Question: which of 15 crystals of space group P-6m2 has a density of 5.6 g/cm³, within 0.3 g/cm³? The density is calculated with revTPSS in VASP 6.6.1, one candidate at a time. The table lists the mean atomic mass of all candidates, known beforehand.

```
candidate	mean atomic mass (u)
ZrWN2	75.77
TiTaNbN3	60.62
Zn2PBr	60.41
TaNb2N3	68.13
Na2SnPbO4	54.49
WMo2C3	68.63
AlGaSbN	58.12
TaVN2	64.98
Ti2PBr	51.65
HgCdTe2	142.05
Ca2PBr	47.76
AlGaAsN	46.41
TaWN2	98.20
WMo6C7	60.26
AlGaPN	35.42
```

In earlier data on crystals of space group P-6m2, candidates whose mean atomic mass is higher mostly also have a density that is higher. The next pick relies on this.

First candidate: TaVN2, with 11.1 g/cm³. Too high. Next is a crystal with a lower mean atomic mass, AlGaPN at 35.42 u. Result: 3.8 g/cm³. A linear estimate from the last two results gives a mean atomic mass of about 42.71 u. The nearest candidate left is AlGaAsN (46.41 u). Result: 4.6 g/cm³. The last two results, joined by a straight line, point to a mean atomic mass of about 60.15 u. WMo6C7, at 60.26 u, is the closest left. It gives 9.7 g/cm³. A straight line through the last two results puts the target at a mean atomic mass of about 49.13 u. Of the candidates left, Ca2PBr comes nearest, with 47.76 u. It gives 2.5 g/cm³. By a straight line through the two latest results, the target lies near a mean atomic mass of 53.14 u. Na2SnPbO4 is closest among the rest, at 54.49 u, and gives 5.6 g/cm³. This is the one that was looked for, with the target of 5.6 g/cm³ met.